Density of states near the Fermi level of crystals of space group P-3m1: search for a target value

The task is to find which of 9 crystals of space group P-3m1 has a density of states near the Fermi level of 0.137 states/eV per atom, within 0.010 states/eV per atom. The density of states near the Fermi level is calculated for one candidate at a time with vdW-DF-C09 in SIESTA 5.4.2. The crystal structures had been relaxed with PBEsol before these calculations. Known values of the mean atomic mass for all candidates are given in the following table.

<table>
<tr><th>candidate</th><th>mean atomic mass (u)</th></tr>
<tr><td>ZrCu2P2</td><td>56</td></tr>
<tr><td>HfNb2CN2</td><td>67</td></tr>
<tr><td>In2BSb3</td><td>101</td></tr>
<tr><td>AlIn2Sb3</td><td>104</td></tr>
<tr><td>GaIn2Sb3</td><td>111</td></tr>
<tr><td>Hf4Al2CN</td><td>99</td></tr>
<tr><td>Zr2HfN3</td><td>67</td></tr>
<tr><td>In2AuSb3</td><td>132</td></tr>
<tr><td>Co3Ni2Ir</td><td>81</td></tr>
</table>

The selection uses a trend from earlier results for crystals of space group P-3m1: where the mean atomic mass is higher, the density of states near the Fermi level is mostly higher.

The search starts with Zr2HfN3, which gives 0.293 states/eV per atom. Above target. Next is ZrCu2P2, with a lower mean atomic mass (56 u). Result: 0.141 states/eV per atom. With this result the target of 0.137 states/eV per atom is met. This is the crystal sought.